**Finding the share of In replaced by Al that gives In6SbAs4P (Cm) a chosen estimated Vickers hardness**

I tried to determine the share of In replaced by Al at which In6SbAs4P (Cm) reaches an estimated Vickers hardness of 3.1 GPa, allowing a deviation of 0.1 GPa. All runs were done with SevenNet-0 in SevenNet 0.13.0. My calculations are limited to the settings 0, 33.3, 50, 83.3 and 100 %.

For a starting point I chose 83.3 %. This gave 4.0 GPa. Since the result was too high and a single run did not show the direction, I ran a second calculation at 33.3 %, which gave 3.0 GPa. That is close enough to the target of 3.1 GPa, and the search ended after two runs. If I interpolate between the runs, exactly 3.1 GPa would be reached at about 38.3 %.